# Determination of the biaxial strain in the (001) plane at which SiGe2SnO8 (P2/m) attains a prescribed minimum direct gap

At which biaxial strain in the (001) plane does the minimum direct gap of SiGe2SnO8 (P2/m) come to 1.507 eV, within 0.010 eV? Calculations with PBE+D3(BJ), carried out in SIESTA, are used to answer this. Before these calculations, the structures were relaxed with PBEsol. The settings for which runs can be made are limited to -1, -0.5, 0, +0.5 and +1 %. Values between or beyond these cannot be calculated.

Starting at 0 %, the calculation gives 1.579 eV. This exceeds the target. To learn which way to go, a second run is made at -0.5 %, which gives 1.656 eV. A straight line through the last two runs reaches the target at about +0.47 %. The nearest available setting is +0.5 %, which gives 1.511 eV. The result agrees with the target of 1.507 eV within the tolerance, so the search is complete after three runs.